**A crystal with a given mean nearest-neighbour distance among crystals that contain oxygen**

Goal: a mean nearest-neighbour distance of 2.1944 Å ± 0.0100 Å among 11 crystals that contain oxygen. Candidates are calculated one by one (vdW-DF-cx, SIESTA).

Each candidate's mean atomic mass is known beforehand and given below.

| candidate | mean atomic mass (u) |
|---|---|
| BaSnO3 (cubic perovskite) | 61 |
| ZrHfO4 (Cmmm) | 56 |
| SrTiO3 (R-3) | 37 |
| BaScO3 (cubic perovskite) | 46 |
| ZrSnO4 (P-4m2) | 46 |
| CuO (P4_2/mmc) | 40 |
| ZrHf3O8 (I-42m) | 63 |
| TiAlBi2O6 (P4/mmm) | 59 |
| CrFeO3 (R3c) | 31 |
| TiPbSeO2 (P4/mmm) | 73 |
| TiO2 (P2_1/c) | 27 |

Earlier results for crystals that contain oxygen show that those with a higher mean atomic mass mostly have a larger mean nearest-neighbour distance. This guides the choice. For CuO, tried first, the mean nearest-neighbour distance comes out at 1.9415 Å. Too low, hence ZrHf3O8, with mean atomic mass 63 u, which is higher. It gives 2.0665 Å. Too low. Next is TiPbSeO2, whose mean atomic mass is higher (73 u). Result: 2.2772 Å. No remaining candidate lies in the required mean atomic mass window of 63 u to 73 u, which follows from the results and the rule that guided the search. The search therefore stops here, after three runs. Closest was TiPbSeO2, at 2.2772 Å.